### Finding a crystal with a chosen density of states near the Fermi level among crystals of space group Cm

Among 12 crystals of space group Cm, one with a density of states near the Fermi level of 0.13 states/eV per atom, within 0.01 states/eV per atom, is to be found. Candidates are calculated one by one with LDA in SIESTA 5.4.2. Before the search, we gather the mean nearest-neighbour distance of each candidate from earlier calculations into a table.

```
candidate	mean nearest-neighbour distance (Å)
NbWTe4	2.730
Zn2Al5Cu3	2.451
TaW3Mo2	2.714
Zr2Hf2NbN5	2.207
InCuSn	2.653
InAuSn	2.785
MoSnSe2S2	2.486
SrZrC2I2	2.262
HfSi3Ge2C2	2.060
Ta5NbN3	2.125
MoPbSe2S2	2.505
TiWTe4	2.726
```

We can be guided by a trend seen before in crystals of space group Cm: those with a larger mean nearest-neighbour distance mostly have a higher density of states near the Fermi level.

Our first choice is InCuSn, which gives 0.32 states/eV per atom.

Since the value is too high, we look for a smaller mean nearest-neighbour distance. SrZrC2I2, at 2.262 Å, gives 0.36 states/eV per atom.

For SrZrC2I2 the result moved the wrong way. The mean nearest-neighbour distance is a useful guide but not a complete one, so we continue. We are above the target, so we move to HfSi3Ge2C2, with a smaller mean nearest-neighbour distance of 2.060 Å. Its result is 0.13 states/eV per atom.

This crystal meets the requirement, and we stop here after three runs.